## Screening of crystals that contain chlorine for a target band gap

A band gap of 4.27 eV, within 0.20 eV, is sought among 11 crystals that contain chlorine. For this purpose, the candidates are calculated individually with FLEUR MaX-R8.1 at the LDA (VWN) level. The crystal structures were relaxed beforehand with PBEsol. Known values of the mean atomic mass are collected for every candidate in the table below.

<table>
<tr><th>candidate</th><th>mean atomic mass (u)</th></tr>
<tr><td>SrClF (P4/nmm)</td><td>47</td></tr>
<tr><td>ZrNbCl6 (Fm-3m)</td><td>50</td></tr>
<tr><td>LiCl (rock salt)</td><td>21</td></tr>
<tr><td>CdSn2Cl6 (P-31m)</td><td>63</td></tr>
<tr><td>Rb4PCl (P-6m2)</td><td>68</td></tr>
<tr><td>In2ICl (C2/m)</td><td>98</td></tr>
<tr><td>Li2ICl (P3m1)</td><td>44</td></tr>
<tr><td>K2Ca2BrCl5 (Cmmm)</td><td>42</td></tr>
<tr><td>Cs2SnCl6 (Fm-3m)</td><td>66</td></tr>
<tr><td>Cu2ICl (P3m1)</td><td>72</td></tr>
<tr><td>GdBi2ClO4 (P4/mmm)</td><td>84</td></tr>
</table>

The choice of the next candidate was guided by earlier results for crystals that contain chlorine, according to which the band gap mostly falls as the mean atomic mass rises.

The first candidate is CdSn2Cl6, for which a band gap of 1.40 eV is obtained. With the result below the target, Li2ICl is selected next for its lower mean atomic mass of 44 u. This yields 3.67 eV. Based on a straight line through the last two values, the target lies at a mean atomic mass of approximately 39 u. The closest candidate not yet calculated is K2Ca2BrCl5, at 42 u, and its result is 4.16 eV. This crystal is thus the one sought, and no further candidates were calculated. In total, three runs were made.